The aim is a volume per atom of 27.78 Å³ for NbAu3Se4 (P-43m), within 0.10 Å³, and the setting to vary is the share of Se replaced by S. Each run is a PBE calculation in the unnamed code. The runs I have available cover 0, 25, 50 and 75 % and nothing in between.

My first calculation is at 25 %. It gives 28.12 Å³.
The value is too high. With only one run I cannot yet tell in which direction to move, so I make a second run at 50 %, which gives 27.55 Å³.
No available setting works here. The target of 27.78 Å³ falls between the results of the neighbours 25 % and 50 %, and neither is within the tolerance. The closest is 50 % at 27.55 Å³. Interpolating linearly, I would expect the target at roughly 40 %.